## Screening crystals of space group I4/mmm that contain tin for a target volume per atom

This brief records a search among 13 crystals of space group I4/mmm that contain tin for a volume per atom of 12.973 Å³ (tolerance 0.600 Å³). Each candidate is calculated in turn with SevenNet 0.13.0 at the SevenNet-l3i5 level.

For all candidates, the mean atomic mass is available in advance, as follows.

| candidate | mean atomic mass (u) |
|---|---|
| Ni3Sn | 73.7 |
| Sn | 118.7 |
| Sr3Sn2O7 | 51.0 |
| Ag8Sn | 109.1 |
| Zn2SnO3 | 49.6 |
| Sn4PbTe5 | 132.0 |
| Pt2Sn | 169.6 |
| Ba4Zr2SnPbO12 | 62.5 |
| Sn2Pb3O7 | 80.9 |
| Ge2SnTe3 | 107.8 |
| Al5Sn2 | 53.2 |
| Au8Sn | 188.3 |
| Sn4PbS5 | 84.2 |

Among crystals of space group I4/mmm that contain tin, a higher mean atomic mass has in earlier results mostly gone together with a larger volume per atom. The search makes use of this tendency.

The first result, for Ba4Zr2SnPbO12, is 15.453 Å³. Being too high, the last result points to a lower mean atomic mass. Zn2SnO3, with 49.6 u, is calculated next and gives 12.692 Å³. Since the value is sufficiently close to the target of 12.973 Å³, this is the crystal that was being looked for. The search required two runs.